For YScN2 (P3m1), we searched for the biaxial strain in the (0001) plane at which the volume per atom equals 13.108 Å³ to within 0.040 Å³, using PET-MAD-S 1.6 as implemented in UPET. Only the settings -1, 0, +1 and +2 % are accessible in these calculations.

We started at 0 %, which gives 12.990 Å³.

Our value is too low. We know that stretching a crystal usually gives it more volume, so the next setting to try is +2 %, and it yields 13.405 Å³.

The linear estimate based on the last two runs is about +0.6 %. At +1 %, the nearest setting available, the result is 13.197 Å³.

Settings 0 % and +1 % are adjacent, and their results enclose the target of 13.108 Å³. Neither is close enough, however. The best available choice is +1 %, which gives 13.197 Å³. Drawing a straight line between the two results, one would expect the target near +0.6 %.

Each run mentioned in the text appears in the table below, arranged in the order of calculation.

```
strain (%)  volume per atom (Å³)
0                         12.990
2                         13.405
1                         13.197
```